### Search over share of Si replaced by Sn for a target formation energy of Si5GeN8 (Pm)

At which share of Si replaced by Sn does the formation energy of Si5GeN8 (Pm) come to 0.16 eV/atom, to within 0.06 eV/atom? Calculations with PBEsol in ABINIT 10.8.3 are used to find out. Runs are limited to 0, 20, 60, 80 and 100 %.

The search starts at 20 %, with a result of -0.73 eV/atom.

As the value is too low and one run gives no direction, a second calculation is performed at 0 %, with the result -1.08 eV/atom.

A straight line through the last two runs reaches the target at about 71 %. The nearest available setting is 80 %, which gives -0.04 eV/atom.

A linear estimate from the last two points puts the target near 95 %. The run at 100 %, the closest available setting, gives 0.17 eV/atom.

This is within the tolerance, and the search ends.

A complete list of the runs, in order of execution, follows.

| share replaced (%) | formation energy (eV/atom) |
|---|---|
| 20 | -0.73 |
| 0 | -1.08 |
| 80 | -0.04 |
| 100 | 0.17 |